Looking through crystals that contain magnesium for a set value of maximum zone-centre phonon frequency without LO shift

Aim: find among 14 crystals that contain magnesium one whose maximum zone-centre phonon frequency without LO shift is 858 cm⁻¹, within 30 cm⁻¹. Candidates are run one by one with PBEsol in VASP 6.6.1. The table below gives the bulk modulus of every candidate, taken from earlier calculations.

| candidate | structure | bulk modulus (GPa) |
|---|---|---|
| MgCdTe2 | R3m | 39 |
| MgZnAg2 | Heusler | 93 |
| MgAl3B8 | Pmmm | 187 |
| LiMgCdPd | F-43m | 76 |
| SrMg2Sb2 | P-3m1 | 41 |
| MgAgSn | half-Heusler | 65 |
| MgZnMo2O8 | P2 | 145 |
| MgZnS2 | R3m | 67 |
| MgZn2Cd3O6 | P31m | 118 |
| Mg4Te3S | Cm | 39 |
| Mg2AgPt | P4/mmm | 94 |
| MgSe | wurtzite | 48 |
| MgZn2CdTe4 | Pm | 43 |
| Mg6SbPN2 | P4/mmm | 90 |

Previous results suggest that, for crystals that contain magnesium, the maximum zone-centre phonon frequency without LO shift is mostly higher where the bulk modulus is higher. Candidates are picked with this in mind.

1. Starting with MgSe: 289 cm⁻¹.
2. Since that is too low, MgZnMo2O8 is run next for its higher bulk modulus (145 GPa). It gives 870 cm⁻¹.

That is the one. Two runs in all.